Which of 12 crystals of space group P-43m that contain arsenic has a volume per atom of 30.499 Å³, within 0.500 Å³? The candidates were calculated one at a time with revTPSS in VASP 6.6.1 to answer this. For every candidate, the table below gives the mean atomic mass, which was known beforehand.

```
candidate    mean atomic mass (u)
Al3BAs4                        49
AlB3As4                        45
Nb4Fe4Sb3As                    86
In4SbAs3                      101
In4As3P                        89
Ga3AlAs4                       67
Sn3As4                         94
Ge3As4                         74
Ga3InAs4                       78
Al4SbAs3                       57
Cu3AsS4                        49
Nb4Fe4SbAs3                    78
```

Since earlier results for crystals of space group P-43m that contain arsenic mostly pair a higher mean atomic mass with a larger volume per atom, candidates were chosen with this in mind.

Starting with AlB3As4, the calculation yields 15.995 Å³. As the result falls short of the target, In4SbAs3, with a higher mean atomic mass of 101 u, is calculated next and gives 30.216 Å³. This is the crystal the search was looking for, so no further candidates were examined.